My aim was to find the biaxial strain in the (001) plane for which the mean nearest-neighbour distance of Fe4CoPt3 (I4/mmm) comes to 2.624 Å with an accuracy of 0.001 Å. I did this with PBE in SIESTA. I could only run the calculations at -1.2, 0, +1.2 and +2.4 %.

My first run, at 0 %, gave 2.628 Å. Since the result was too high and a single run did not show the direction, I ran a second calculation at +2.4 %, which gave 2.620 Å. I drew a straight line through my last two results, which crosses the target near +1.2 %. The nearest setting available was +1.2 %, giving 2.624 Å. Since this lies within the tolerance, I took it as the final result and stopped.